At which biaxial strain in the (0001) plane does the density of AlGa3O6 (R3) reach 5.509 g/cm³, within 0.010 g/cm³? We answer this with PBE calculations in VASP. The settings available for the runs are -1, 0, +1 and +2 %, and no others.

We start at 0 % and get 5.656 g/cm³. The value so far is too high. Since stretching a crystal usually lowers its density, we move to +2 %, which gives 5.504 g/cm³. This meets the target of 5.509 g/cm³ within the tolerance. The search is complete.